The task is to find which of 11 crystals of space group P3m1 that contain arsenic has a minimum direct gap of 0.72 eV, within 0.05 eV. The minimum direct gap is calculated for one candidate at a time with r2SCAN in the unnamed code.

For each candidate, the volume per atom is already known from earlier calculations:

| candidate | volume per atom (Å³) |
|---|---|
| Al6Sb2AsP3 | 23.697 |
| AlGa2SbAs2 | 24.932 |
| AlGa2Sb2As | 26.810 |
| AlGa2InAs4 | 24.161 |
| Al2Ga4As3P3 | 21.546 |
| AlIn5As3P3 | 26.131 |
| MgGeAsN | 17.948 |
| GaInAs2 | 25.611 |
| Al3Ga3SbAs5 | 23.785 |
| Ga3AsP2 | 21.054 |
| Ga2InAs3 | 24.636 |

Among crystals of space group P3m1 that contain arsenic, a larger volume per atom mostly goes with a smaller minimum direct gap, according to earlier results. This guides the choice of candidates.

1. For Al6Sb2AsP3, the first candidate, the result is 1.03 eV.
2. Too high. The next candidate, AlGa2SbAs2, has a larger volume per atom of 24.932 Å³ and gives 0.27 eV.
3. Linear estimate from the last two results: a volume per atom of about 24.201 Å³. Nearest candidate left: AlGa2InAs4, with 24.161 Å³, giving 0.71 eV.

This crystal meets the target of 0.72 eV, found after three runs.